Calculations with PBEsol in GPAW were used to determine the pressure at which the change in volume per atom of ZnPt2Sn (F-43m) reaches −4.31 %, within 0.30 %. No settings other than 4, 8, 12 and 16 GPa were considered in the calculations.

First, a run at 4 GPa is performed, giving −2.33 %.

The extreme setting used first gave too high a value. Consequently, only the settings on one side were left to be tried, and the run with 8 GPa followed, yielding −4.37 %.

The deviation from the target is within the tolerance. The search was therefore closed.